For Sr2TiCrO6 (P4/mmm), the density should reach 5.242 g/cm³, within 0.007 g/cm³. The biaxial strain in the (001) plane needed is found with PET-OMat-S in UPET. Calculations are available only at -2.25, -1.5, -0.75 and 0 %.

Starting at 0 %, the value is 5.149 g/cm³.

The value so far is too low. Since stretching a crystal usually lowers its density, the next setting is -0.75 %, which gives 5.191 g/cm³.

A linear estimate from the last two runs puts the target near -1.66 %. The closest available setting is -1.5 %, which gives 5.238 g/cm³.

At -1.5 %, with 5.238 g/cm³, the target of 5.242 g/cm³ is met after three runs.

All runs described above are collected here in order.

| strain (%) | density (g/cm³) |
|---|---|
| 0 | 5.149 |
| -0.75 | 5.191 |
| -1.5 | 5.238 |